Candidate by candidate, PET-OMAD-S calculations in UPET test 14 crystals of space group Imm2 for a minimum optical phonon frequency within 6.00 cm⁻¹ of 78.92 cm⁻¹.

From earlier calculations, the bulk modulus of each candidate is known. The values are as follows.

\begin{tabular}{lr}
\hline
candidate & bulk modulus (GPa) \\
\hline
W5Si9Ge & 211.73 \\
Hf4NbC3N2 & 249.23 \\
BeCd4Te3Se2 & 47.46 \\
VWN2 & 346.11 \\
Al3GaInAs5 & 63.69 \\
Ti2MoCN2 & 269.20 \\
NbSbAs2I2 & 15.80 \\
ZrHfW2Mo2 & 196.80 \\
AlIn2As3 & 57.31 \\
BiSb3Te5Se & 46.87 \\
In3As2P & 56.25 \\
Mg3Se2S & 48.90 \\
Nb6AsP5 & 173.67 \\
Si7Ge3 & 81.10 \\
\hline
\end{tabular}

Earlier data on crystals of space group Imm2 suggest that the bulk modulus and the minimum optical phonon frequency rise together: a higher bulk modulus mostly comes with a higher minimum optical phonon frequency. The choice of candidates follows this. The search starts with BiSb3Te5Se. Its minimum optical phonon frequency is 14.31 cm⁻¹. The result falls short. The next candidate, Nb6AsP5, has a higher bulk modulus of 173.67 GPa and yields 118.29 cm⁻¹. Since the value lies above the target, we choose Si7Ge3 for its lower bulk modulus, 81.10 GPa. Its result is 82.54 cm⁻¹. That matches the target of 78.92 cm⁻¹, and the search ends after three runs.